Step by step: choosing the biaxial strain in the (001) plane for a wanted mean nearest-neighbour distance in K2HBrO (P2_1/m)

We searched for the biaxial strain in the (001) plane at which K2HBrO (P2_1/m) had a mean nearest-neighbour distance of 2.088 Å, allowing a deviation of 0.001 Å. All runs used PET-OMat-S in UPET 0.3.1. We restricted ourselves to -0.5, 0, +0.5 and +1 %, because no calculations could be carried out at any other setting.

Our first run was at 0 %. It gave 2.083 Å. At this point the value was too low. We knew that stretching a crystal usually moves its atoms apart, so we chose +1 % as the next setting, on the side that this pointed to. It gave 2.092 Å. A linear estimate from the last two runs put the target near +0.56 %. We used +0.5 %, the closest setting we could take, and obtained 2.088 Å. That result fell within the tolerance of the target, and we ended the search after three runs.